**Determination of the share of Hf replaced by Zr at which Hf4Nb2C3N3 (Pm) attains a specified mean nearest-neighbour distance**

The mean nearest-neighbour distance of Hf4Nb2C3N3 (Pm) is to be brought to 2.2501 Å, within 0.0010 Å, by adjusting the share of Hf replaced by Zr. Each run is a PBEsol calculation in VASP. Runs can be performed only at 0, 25, 50, 75 and 100 %.

The search begins at 75 %, which gives 2.2441 Å. The result lies below the target. To learn which way to go, a second calculation is made at 100 %, giving 2.2503 Å. The result meets the target within the tolerance, and the search stops here, after two runs.